Among 12 films with (11-20) faces that contain chlorine, the workflow seeks one with an electron affinity within 0.09 eV of 2.07 eV, calculating the electron affinity with PBE in VASP for one candidate at a time. The following mean nearest-neighbour distances come from earlier calculations on the candidates.

| candidate | crystal structure | film | mean nearest-neighbour distance (Å) |
|---|---|---|---|
| GaCuPCl(11-20) | R3m | 3.9 Å | 2.2133 |
| Ca2NCl(11-20) | P-3m1 | 7.2 Å | 2.3883 |
| CuAgCl2(11-20) | P3m1 | 3.9 Å | 2.2790 |
| KNaCl2(11-20) | R-3m | 4.3 Å | 2.7467 |
| CsRbICl(11-20) | R3m | 5.1 Å | 3.2885 |
| CsNaCl2(11-20) | R-3m | 4.4 Å | 2.8482 |
| Ag2BrCl(11-20) | R-3m | 6.1 Å | 2.7750 |
| LiYNCl(11-20) | R3m | 7.0 Å | 2.1883 |
| K4NaCl5(11-20) | R-3m | 8.8 Å | 2.9759 |
| CsMgCl3(11-20) | – | 7 Å, Cl at the surface | 2.6926 |
| CsMgICl2(11-20) | – | 7 Å, I at the surface | 2.7843 |
| Mg2PCl(11-20) | P3m1 | 11.9 Å | 2.4900 |

For films with (11-20) faces that contain chlorine, the electron affinity is mostly smaller where the mean nearest-neighbour distance is larger, according to earlier results. The next candidate is chosen on this basis.

The first candidate is CsRbICl(11-20), with an electron affinity of 1.57 eV.

To raise the result, K4NaCl5(11-20) is tried, with a smaller mean nearest-neighbour distance of 2.9759 Å. It gives 1.58 eV.

This is too low, so the next candidate has a smaller mean nearest-neighbour distance: CsNaCl2(11-20), with 2.8482 Å. It gives 1.40 eV.

For CsNaCl2(11-20), the result moved the wrong way despite its mean nearest-neighbour distance, so the rule of thumb is not exact. The search goes on. Since the value is too low, the next candidate is CsMgCl3(11-20), whose mean nearest-neighbour distance is smaller (2.6926 Å). Result: 2.02 eV.

This is the crystal being looked for. The search ends after four runs.